The task is to find, among 16 point defects in crystals that contain tungsten, one with a change in volume per atom of −0.416 %, give or take 0.100 %. Each candidate is calculated in turn with r2SCAN+D3(BJ) in the unnamed code. Previous work has computed the distance to the site's neighbours for each candidate. The table collects these values.

```
candidate   crystal structure                      defect  mean distance to neighbours (Å)
Hf3WSe8                  Pmm2   P-doped, cell of 24 atoms                           2.5215
Ta2WMoS8                   Cm  Cl-doped, cell of 24 atoms                           2.5079
NbWMo2S8                P-6m2  In-doped, cell of 48 atoms                           2.5405
W2Mo2TeSe7                 Cm  Bi-doped, cell of 48 atoms                           2.8751
W2Mo3Se7S3                 Cm  Cl-doped, cell of 30 atoms                           2.5286
NbW2MoSe8                P3m1  Sb-doped, cell of 48 atoms                           2.6615
WMoSe4                  P-6m2   S-doped, cell of 24 atoms                           2.4086
TaW3Te2S6                P3m1  Cl-doped, cell of 36 atoms                           2.4744
ReW3SeS7                 P3m1   F-doped, cell of 36 atoms                           2.2812
Ta2W2TeS7                P3m1   V-doped, cell of 48 atoms                           2.5093
WMoSe2S2                   Pm                    12.5% Re                           2.4407
WMoTe2S2                   Cm  Al-doped, cell of 36 atoms                           2.6544
W2MoN3                     Cm   V-doped, cell of 36 atoms                           2.1481
TaWMoS6                  P3m1  Te-doped, cell of 36 atoms                           2.7052
WMoTe2Se2                P3m1  Nb-doped, cell of 24 atoms                           2.6616
W3MoS8                  P-6m2   P-doped, cell of 36 atoms                           2.4060
```

Past calculations on point defects in crystals that contain tungsten point to a trend. A larger distance to the site's neighbours mostly comes with a larger change in volume per atom. This guides the choice of candidates.

The search opens with Sb-doped NbW2MoSe8. Its change in volume per atom is 2.114 %. That is too high, so the next candidate should have a smaller distance to the site's neighbours. The choice is F-doped ReW3SeS7, whose distance to the site's neighbours is 2.2812 Å. It gives −1.202 %. By a linear estimate, the target sits at a distance to the site's neighbours of about 2.3713 Å. The best match left is P-doped W3MoS8, whose distance to the site's neighbours is 2.4060 Å. The calculation gives −0.348 %. That result is close enough to the target of −0.416 %. The search ends with this crystal.